The task is to find, among 11 crystals of space group P4mm, a crystal whose electronic permittivity is 5.649 to within 0.100. The electronic permittivity is computed with LDA in VASP, one crystal after another. The table below lists the minimum direct gap for each candidate, taken from earlier calculations.

```
candidate	minimum direct gap (eV)
BaCaCl2F2	4.762
MgZrO3	2.331
PbZrO3	2.552
MgHfO3	2.237
Ba2ZrTiO6	1.962
SrTiO3	2.154
ZrTiSn2O6	1.544
CaTiO3	2.714
MgTiO3	3.076
BaTiO3	2.013
KNbO3	2.375
```

What we know from crystals of space group P4mm is that a larger minimum direct gap tends to come with a lower electronic permittivity. The choice of candidates follows from this.

The first calculation, for SrTiO3, gives 6.386.

The value exceeds the target. Next is CaTiO3, with a larger minimum direct gap, namely 2.714 eV. The calculation gives 5.679.

That makes it the crystal we set out to find.